The task is to identify, among 16 sheets that contain lead, one with a density of states near the Fermi level of 0.45 states/eV per atom within 0.02 states/eV per atom. Calculations with rev-vdW-DF2 in VASP are carried out for one candidate at a time.

Earlier calculations provide the mean nearest-neighbour distance for every candidate, as set out in the following table.

```
candidate           form  mean nearest-neighbour distance (Å)
SiPb3C2         2 layers                                2.261
SiSnPbC         3 layers                                2.215
TiPbTe3     single layer                                2.877
Si3SnPbC3   single layer                                2.062
SnPbNF          2 layers                                2.273
TiPbSe3     single layer                                2.666
GePbTeC         2 layers                                2.289
CuPbO2          4 layers                                2.061
GeSnPbTe4   single layer                                2.967
Pb3SeC      single layer                                2.660
Si2Pb3C3        2 layers                                2.050
Ga2GePbTe2  single layer                                2.624
Ge2PbC3     single layer                                1.962
SnPbSe3     single layer                                2.792
Si4SnPbC4       2 layers                                2.029
SnPbTeSe2   single layer                                2.846
```

Earlier results for sheets that contain lead show that those with a larger mean nearest-neighbour distance mostly have a higher density of states near the Fermi level, and this guides the choice of candidates.

The first candidate is Ga2GePbTe2, whose density of states near the Fermi level comes out as 0.05 states/eV per atom. Since the value falls short of the target, the next candidate was chosen with a larger mean nearest-neighbour distance. This is GeSnPbTe4, at 2.967 Å, and the result was 0.58 states/eV per atom. A linear estimate from the last two results suggests a mean nearest-neighbour distance of roughly 2.883 Å. The closest remaining candidate is TiPbTe3, with 2.877 Å, whose calculation yielded 0.56 states/eV per atom. Because the result is too high, a candidate with a smaller mean nearest-neighbour distance followed, namely Pb3SeC with 2.660 Å. The calculated value is 0.45 states/eV per atom. The result matches the target of 0.45 states/eV per atom, so this is the crystal that was looked for.